For GaAlN2 (P3m1), the biaxial strain in the (0001) plane is sought at which the mean nearest-neighbour distance comes to 1.937 Å, with a tolerance of 0.002 Å. Each run is a PBE calculation in VASP. Calculations are available only at -2, -1, 0, +1 and +2 %.

The first run, at -1 %, gives 1.916 Å. It is known that stretching a crystal usually moves its atoms apart. Given a result that is too low, the search continued with +1 %, which gave 1.931 Å.

From a linear estimate through the last two points, the target lies at about +1.8 %. The next run therefore uses +2 % and gives 1.938 Å. This meets the target 1.937 Å within the tolerance, and no further run is needed.